## Maximum zone-centre phonon frequency without LO shift of CO2 (rutile) as a function of pressure

This section determines the pressure at which the maximum zone-centre phonon frequency without LO shift of CO2 (rutile) reaches 2403.77 cm⁻¹, within 0.70 cm⁻¹. The question is answered by calculations with r2SCAN+rVV10 in VASP. For this purpose, computations are limited to the values 0, 2, 4 and 6 GPa.

The search begins at 2 GPa, where the result is 2393.46 cm⁻¹. As the value is too low and the direction of change is not yet known, a second run at 6 GPa is performed, with a result of 2403.51 cm⁻¹. This agrees with the target within the tolerance, so no further calculation is required.